Which of 13 crystals of three elements has an elastic constant C12 of 26.8 GPa, within 1.0 GPa? I calculate the elastic constant C12 one candidate at a time with PBE+D3 in CP2K. For each candidate, the mean nearest-neighbour distance is already known from earlier calculations:

```
candidate         mean nearest-neighbour distance (Å)
GaBP2 (R3m)                                      2.07
Ca4BiAs (I4mm)                                   3.09
In2SeS (R3m)                                     2.61
B4SbAs3 (P-43m)                                  2.12
Lu2BiAs (R-3m)                                   2.92
GeSeS (P3m1)                                     2.50
ZnIn2S4 (I-4)                                    2.40
LiAgF2 (R-3m)                                    2.04
Mg3ZnSe4 (Pm-3m)                                 2.74
Al2PN (R3m)                                      2.03
In2SeS (P-3m1)                                   2.61
In2BP3 (I-4m2)                                   2.32
GaIn2Sb3 (P3m1)                                  2.77
```

For crystals of three elements, earlier results show mean nearest-neighbour distance and elastic constant C12 mostly moving in opposite directions: a larger mean nearest-neighbour distance usually means a lower elastic constant C12. I pick candidates accordingly. Starting with Ca4BiAs, I obtain 16.5 GPa. The result is below the target. Next is GaIn2Sb3, whose mean nearest-neighbour distance is smaller at 2.77 Å. It gives 27.4 GPa. That puts it within the tolerance of the target, so this is the crystal sought, found after two runs.